Of 10 crystals that contain tantalum, one is sought whose minimum optical phonon frequency is 190.90 cm⁻¹, within 5.00 cm⁻¹. Runs use r2SCAN in VASP 6.6.1, one candidate after another.

Values of bulk modulus for the candidates come from earlier calculations and are given below.

| candidate | structure | bulk modulus (GPa) |
|---|---|---|
| ZrTaC2 | P4/mmm | 282.5 |
| HfTaGe2 | P4/mmm | 143.3 |
| TaVC2 | P4/mmm | 323.8 |
| TaB2 | P6/mmm | 316.0 |
| TaNbBi2 | Imm2 | 119.7 |
| TaCo3 | Cu3Au type | 269.3 |
| TaW | Fd-3m | 259.5 |
| TaPt | P4/mmm | 267.6 |
| TaNbP2 | Imm2 | 204.3 |
| TiTaRu2 | Heusler | 250.6 |

In earlier results for crystals that contain tantalum, the minimum optical phonon frequency was mostly higher where the bulk modulus was higher. This rule, limited to crystals that contain tantalum, informs the selection.

The first candidate is TaPt, with a minimum optical phonon frequency of 115.98 cm⁻¹. That is too low, so next comes a crystal with a higher bulk modulus: TaVC2, at 323.8 GPa. It gives 202.61 cm⁻¹. On a linear estimate the target needs a bulk modulus of about 316.2 GPa. Among the remaining candidates, TaB2 is closest at 316.0 GPa. Its result is 407.21 cm⁻¹. For TaB2, the result moved away from the target rather than towards it. Bulk modulus is therefore not the whole story. The search continues. Since the value is too high, TaCo3 is chosen for its lower bulk modulus of 269.3 GPa. Its result is 176.07 cm⁻¹. A straight line through the last two results puts the target at a bulk modulus of about 272.3 GPa. Of those left, ZrTaC2 comes nearest (282.5 GPa) and gives 190.48 cm⁻¹. This is the crystal that was looked for, so the search ends here.